Goal: a mean nearest-neighbour distance of 1.97 Å, within 0.03 Å, among 14 crystals that contain tin. Candidates are run singly with revPBE in SIESTA.

The candidates, with their known mean atomic mass:

| candidate | structure | mean atomic mass (u) |
|---|---|---|
| Nb3Sn | Pm-3n | 99 |
| Ba3HfSn2O9 | P-3m1 | 65 |
| La2BeSnO6 | R-3 | 50 |
| Al2Ga2SnO8 | C2/m | 34 |
| Si2GeSn | P3m1 | 62 |
| SnO2 | P6_222 | 50 |
| Zr2GeSnO8 | I-42m | 42 |
| FeSnF4 | Cmmm | 42 |
| GeSnO4 | F-43m | 43 |
| SnO2 | rutile | 50 |
| Ge3Sn3C2 | R3m | 75 |
| Ni3Ag2PdSn2 | Pm | 92 |
| CaLa2SnO6 | R-3 | 53 |
| Mg4GeSn | P4/mmm | 48 |

For crystals that contain tin, earlier results link a higher mean atomic mass to a larger mean nearest-neighbour distance in most cases. This trend guides which candidate comes next. First run: Ba3HfSn2O9, giving 2.28 Å. Mg4GeSn follows, chosen for its lower mean atomic mass of 48 u. Result: 2.87 Å. The result for Mg4GeSn moved away from the target, against the rule of thumb. Mean atomic mass is not the only factor. To bring the value down, Zr2GeSnO8 (mean atomic mass 42 u, so lower) is tried: 1.99 Å. The result lies within the tolerance, so the search stops at this crystal.